We search 15 crystals of space group C222 for a density of 7.07 g/cm³, within 0.30 g/cm³. Each candidate is calculated in turn with PBEsol in GPAW.

The table below gives the known mean atomic mass of each candidate.

| candidate | mean atomic mass (u) |
|---|---|
| CdAuPb8 | 196.7 |
| Zr2HfSnO8 | 50.6 |
| Si2CO6 | 18.2 |
| In8CdAu | 122.8 |
| TiC2O6 | 18.7 |
| GaGe2Sb3Se8 | 86.6 |
| ZrGe2SnO8 | 40.3 |
| Hf2CoRu3Si4 | 83.1 |
| YScTa2Ga4As4 | 89.5 |
| ZrHf3O8 | 62.9 |
| HfMo2Si6 | 59.9 |
| HfV2Si6 | 49.9 |
| Ti3MoSi8 | 38.7 |
| CoAgSn8 | 111.6 |
| Hf3Si2Ge4 | 98.0 |

The choice follows a trend seen in earlier results for crystals of space group C222. Those with a higher mean atomic mass mostly have a higher density.

YScTa2Ga4As4 is calculated first. It gives 8.63 g/cm³. Since the result is too high, HfMo2Si6 comes next. Its mean atomic mass of 59.9 u is lower. The calculation gives 7.05 g/cm³. This meets the target of 7.07 g/cm³, so the search ends here.